Picking one of the crystals of space group P-3m1 by its elastic constant C44

Which of these 12 crystals of space group P-3m1 has an elastic constant C44 of 183.9 GPa, within 6.0 GPa? To find out, I calculate the elastic constant C44 for one candidate at a time with PET-OMAD-S in UPET 0.3.1.

The table below lists the volume per atom for each candidate, taken from earlier calculations.

```
candidate,volume per atom (Å³)
YNbBe2Ge2,15.19
Al2CuPd,15.74
YNbBe2SiGe,14.91
Ca2MgS3,20.58
Zr2TaC2N,11.76
YGa5N6,10.23
Sc3Si2Cl,19.67
ZrHf2C2N,12.13
TaMo3N4,10.00
Rb2PtC2,25.60
BaCd2P2,24.75
RhRu,13.38
```

Earlier results for crystals of space group P-3m1 show that those with a larger volume per atom mostly have a lower elastic constant C44, so I used that to guide the choice.

1. Starting with TaMo3N4, the result was 224.9 GPa.
2. That is too high, so the next candidate has a larger volume per atom: ZrHf2C2N, with 12.13 Å³. It gave 183.4 GPa.

Since that is close enough to 183.9 GPa, this crystal is the one the search was meant to find, and the search ends after two runs.